### Finding the strain along [001] under uniaxial stress that gives C (diamond) a chosen volume per atom

The task is to find the strain along [001] under uniaxial stress at which C (diamond) has a volume per atom of 5.556 Å³, within 0.007 Å³. Calculations with PBE, run in Quantum ESPRESSO 7.5, provide the answer. The available runs cover -3, -2, -1 and 0 % and nothing in between.

At 0 %, the first calculation yields 5.690 Å³. The value so far is too high. Since stretching a crystal usually gives it more volume, the next setting to try is -2 %, which gives 5.602 Å³. A linear estimate based on the last two runs lands at about -3.0 %, so the next run uses -3 %, the nearest available setting. It gives 5.560 Å³. At -3 %, with 5.560 Å³, the target of 5.556 Å³ is met. The search took three runs.